Setting the band gap of Ga2AsP (R3m) by means of strain along [0001] under uniaxial stress

Runs with PBE in VASP 6.6.1 are used to find the strain along [0001] under uniaxial stress at which Ga2AsP (R3m) reaches a band gap of 0.51 eV. A deviation of up to 0.01 eV is accepted. Calculations are available only at 0, +0.8, +1.6 and +2.4 %.

A first calculation at 0 % yields 0.72 eV.
The first run used an extreme setting. Its value was too high. Only settings on one side remain. The next run uses +0.8 %. It gives 0.66 eV.
The last two runs define a straight line. It meets the target at about +2.80 %. The next run is at +2.4 %, the nearest available setting, and gives 0.52 eV.
The target of 0.51 eV is reached within the tolerance. The search ends after three runs.